**Finding the biaxial strain in the plane normal to [001] that gives ZnO (wurtzite) the wanted pressure**

To find the biaxial strain in the plane normal to [001] that brings the pressure of ZnO (wurtzite) to -2.80 GPa, within a tolerance of 0.20 GPa, a sequence of PBE calculations was run with the unnamed code. Because runs can be performed only at +0.51, +2.06, +2.49 and +4.48 %, the discussion that follows is confined to these settings.

A calculation at +2.49 % provides the starting value of -3.28 GPa. The result so far was too low, and since stretching a crystal lowers the pressure in it, the next run used +2.06 %, which gave -2.75 GPa.

Since this meets the target of -2.80 GPa within the tolerance, the search ended here, having required two runs in all. An interpolation between the runs places the exact value of -2.80 GPa at about +2.101 %.